Choosing strain along [110] under uniaxial stress to set the mean nearest-neighbour distance of TiAl (P4/mmm)

The aim is to find the strain along [110] under uniaxial stress at which TiAl (P4/mmm) has a mean nearest-neighbour distance of 2.7800 Å, to within 0.0010 Å. I use LDA in SIESTA. I can run calculations only at the following settings: -1, 0, +1 and +2 %.

The first run, at -1 %, gives 2.7576 Å.

The value so far is too low. Since stretching a crystal usually moves its atoms apart, I moved to +1 %, which gives 2.7735 Å.

The linear estimate from the last two runs is about +1.8 %. I run the closest setting, +2 %, and get 2.7802 Å.

It matches the target of 2.7800 Å within the tolerance. Search complete.